The pressure at which the minimum direct gap of GaAlN2 (P4/mmm) reaches 3.81 eV, within 0.04 eV, is sought here by calculations with HSE06@PBE in GPAW 26.7.0. The crystal structures had previously been relaxed with PBEsol. The settings considered here are restricted to 0, 5, 10 and 20 GPa.

A first calculation at 0 GPa gives 3.45 eV.

The first calculation used the setting at one end of the range and gave a value below the target. The search was accordingly restricted to the remaining side, where 5 GPa yielded 3.64 eV.

A straight line through the last two runs reaches the target at about 9.5 GPa. The nearest available setting, 10 GPa, gives 3.82 eV.

With this value, the target of 3.81 eV is met within the tolerance, so the search was ended after three runs.